Which of 9 crystals that contain niobium has a maximum atomic spin moment of 1.5 μB, within 0.1 μB? The maximum atomic spin moment is calculated with LDA in Quantum ESPRESSO, one candidate at a time. From earlier calculations, the candidates have the following densities of states near the Fermi level.

| candidate | structure | DOS within 0.2 eV of the Fermi level (states/eV per atom) |
|---|---|---|
| NbVC2 | P-6m2 | 0.93 |
| HfTiNbO6 | P3m1 | 0.48 |
| TiNbO4 | P-4m2 | 0.79 |
| NbCrN2 | R-3m | 0.50 |
| NbVO4 | I-4m2 | 0.62 |
| Nb4CrN5 | R-3m | 0.47 |
| NbAlCo6 | P4/mmm | 1.23 |
| TiNbO4 | I-4m2 | 0.68 |
| Hf2NbCr2N5 | R3m | 0.44 |

Guide: for crystals that contain niobium, earlier results show a smaller maximum atomic spin moment mostly where the density of states near the Fermi level is higher.

The first candidate is HfTiNbO6, with a maximum atomic spin moment of 0.3 μB. The result is too low. Hf2NbCr2N5, with the lower density of states near the Fermi level of 0.44 states/eV per atom, follows and gives 1.7 μB. The result is too high. Nb4CrN5, with the higher density of states near the Fermi level of 0.47 states/eV per atom, follows and gives 1.5 μB. This crystal is therefore the answer, found after three runs.